### Looking through point defects in crystals that contain sulfur for a given change in volume per atom

I used PBE+D3(BJ) in VASP to find which of 13 point defects in crystals that contain sulfur reaches a change in volume per atom of -2.4 %. The tolerance was 0.2 %, and each run covered one candidate. Here is the distance to the site's neighbours of each candidate, taken from earlier calculations.

| candidate | crystal structure | defect | mean distance to neighbours (Å) |
|---|---|---|---|
| WMoS4 | R3m | P-doped, +1% biaxial strain in the (0001) plane, cell of 24 atoms | 2.423 |
| HfSnSe2S2 | P3m1 | V-doped, cell of 24 atoms | 2.470 |
| Nb2SeS3 | P3m1 | Ta-doped, cell of 24 atoms | 2.468 |
| Sn2Te2SeS | P3m1 | 12.5% Bi | 2.826 |
| WSeS | P6_3mc | Nb-doped, cell of 24 atoms | 2.499 |
| Sn2Se3S | P-3m1 | 25% Nb | 2.647 |
| GaInS2 | R3m | 7.14% Sb | 2.624 |
| ZrPtS4 | P3m1 | 6.25% Cl | 2.650 |
| In4Se3S | P3m1 | Al-doped, cell of 32 atoms | 2.425 |
| Ga3InSe2S2 | P3m1 | Pb-doped, cell of 32 atoms | 2.751 |
| VWTe2S2 | P-6m2 | 12.5% Sb | 2.763 |
| WMo3Se4S4 | R3m | Sb-doped, cell of 24 atoms | 2.738 |
| MoSnSe2S2 | P3m1 | Sb-doped, cell of 24 atoms | 2.770 |

Among point defects in crystals that contain sulfur, a larger distance to the site's neighbours mostly goes with a larger change in volume per atom. That is what earlier results show. It guided my choice here.

ZrPtS4 with 6.25% Cl came first. Its change in volume per atom is -0.1 %.

The result is above the target. I moved to a crystal with a smaller distance to the site's neighbours, V-doped HfSnSe2S2 with 2.470 Å. It comes out at -2.3 %.

That settles it, after two runs in total.